Using MACE 0.3.16 at the MACE-MPA-0 level, I search for the biaxial strain in the (001) plane that brings the density of Hf3Nb5N8 (Fmm2) to 10.26 g/cm³, with a tolerance of 0.04 g/cm³. I could only run calculations at -3, -1.5, 0, +1.5 and +3 %, so the answer is restricted to these settings.

At 0 %, the first calculation yields 10.44 g/cm³. At this point my result was too high. It is known that stretching a crystal usually lowers its density, so the next setting I chose was +3 %, and it yielded 10.05 g/cm³. Drawing a straight line through the two most recent results, I place the target at about +1.4 %. The calculation at +1.5 %, the closest setting available, yields 10.24 g/cm³. This matches the target of 10.26 g/cm³ within the tolerance, so I stopped the search after three runs.